Calculations with PBE, run in VASP 6.6.1, are used to find the pressure that gives LaScAl2O6 (P4/mmm) a band gap of 1.98 eV within 0.01 eV. The available settings are limited to 0, 5, 10 and 15 GPa, and no runs can be made at other values.

The search begins at 0 GPa, with a result of 1.95 eV. Since the first run was made at an extreme setting and returned a value that was too low, the search can continue in one direction only. The next run used 5 GPa and gave 1.99 eV. The target is 1.98 eV, and this result falls within the tolerance. The search ends after two runs. Interpolating between the runs gives about 3.75 GPa for a value of exactly 1.98 eV.